### Finding the biaxial strain in the (001) plane that gives Mg2Zn3O5 (Imm2) the wanted strain normal to the plane

What we want is the biaxial strain in the (001) plane at which Mg2Zn3O5 (Imm2) has a strain normal to the plane of 1.488 %, give or take 0.200 %. To find it, we run rigid-ion Morse calculations in LAMMPS. Here the choice is fixed in advance: a run is possible at -1, -0.5, +0.5 and +1 % and at no other setting.

We start at -0.5 % and get 0.824 %. So far the result is too low. We know that a crystal that is stretched in a plane usually gets thinner across it. That points us to -1 %, which comes out at 1.625 %. Close enough to 1.488 %, and the search ends after two runs.